Calculations with r2SCAN in VASP are used to search 12 crystals of space group Pm for one with a formation energy of -2.813 eV/atom, within 0.100 eV/atom. Only one candidate is calculated at a time. Earlier calculations give the mean nearest-neighbour distance of the candidates, which is tabulated below.

```
candidate	mean nearest-neighbour distance (Å)
HfTi2MoSi8	2.503
Nb3Ni3Si2GeSn	2.391
HfTiSiGe	2.569
ScAl3B4N8	1.645
MgCdCo2O4	1.990
ZrRu3Si2Ge2	2.463
Ni3Ag3Sn2	2.605
AlGa7Sb4As4	2.520
Mg2BeCd2HgS6	2.357
La2Y2N3F3	2.348
Ta3Nb3C5N	2.136
La3YO6	2.346
```

For crystals of space group Pm, earlier results indicate that the formation energy is mostly higher where the mean nearest-neighbour distance is larger. This trend is used in choosing the next candidate.

The first candidate chosen is La3YO6. Its formation energy is calculated as -3.772 eV/atom.

This is too low, so a crystal with a larger mean nearest-neighbour distance is taken next: HfTiSiGe, whose mean nearest-neighbour distance is 2.569 Å. It gives -0.742 eV/atom.

A straight line through the last two results puts the target at a mean nearest-neighbour distance of about 2.417 Å. Of the remaining candidates, Nb3Ni3Si2GeSn comes nearest (2.391 Å), and it gives -0.346 eV/atom.

The rule of thumb is not followed by Nb3Ni3Si2GeSn, whose result lies further from the target. Factors other than the mean nearest-neighbour distance must therefore play a part, and the search is continued. Since the result exceeds the target, the next candidate should have a smaller mean nearest-neighbour distance. La2Y2N3F3 is chosen (2.348 Å), and -2.816 eV/atom is obtained.

The search is concluded here, as this crystal gives the required value.